### Elastic constant C33 as the selection criterion among crystals that contain vanadium

This search looked for an elastic constant C33 of 88 GPa, within 20 GPa, among 15 crystals that contain vanadium. The elastic constant C33 was computed candidate by candidate with PET-OMat-S in UPET.

For reference, the candidates' formation energies from earlier calculations were as follows.

| candidate | formation energy (eV/atom) |
|---|---|
| TaVN (P3m1) | -0.8730 |
| LiVSe2 (R-3m) | -0.8836 |
| Nb3V3Mn2 (R3m) | -0.0479 |
| HfV5N6 (P-6m2) | -1.1355 |
| Hf7V (P-6m2) | 0.0976 |
| Nb3VWC5 (R3m) | -0.3415 |
| VSnBC (P3m1) | 0.2454 |
| Sc2V2CoCu (P4/mmm) | -0.0002 |
| TiVC2 (P4/mmm) | -0.6752 |
| V3WSi2C2 (P3m1) | -0.4334 |
| V2CuAuSe4 (P-6m2) | -0.3806 |
| Sc2V2SiGe (P4mm) | -0.6307 |
| VAlMo (I4mm) | -0.1980 |
| Zr2Ta2VN5 (P-6m2) | -1.2467 |
| Ta2Nb2VN5 (P-6m2) | -1.1510 |

Among crystals that contain vanadium, a higher formation energy had mostly gone with a lower elastic constant C33 in earlier results. The search used this as a guide, within crystals that contain vanadium only.

Candidate 1, V3WSi2C2, gave an elastic constant C33 of 335 GPa.

Since the value exceeded the target, Sc2V2CoCu was chosen for its higher formation energy of -0.0002 eV/atom. Its result was 151 GPa.

A straight line through the two latest results set the target near a formation energy of 0.1481 eV/atom, so Hf7V, at 0.0976 eV/atom, was calculated next. It gave 203 GPa.

The rule of thumb failed for Hf7V, whose result lay further from the target. The formation energy was therefore not the whole story, and the search proceeded. Since the value exceeded the target, VSnBC was chosen for its higher formation energy of 0.2454 eV/atom. Its result was 88 GPa.

This crystal met the target, so the search stopped here.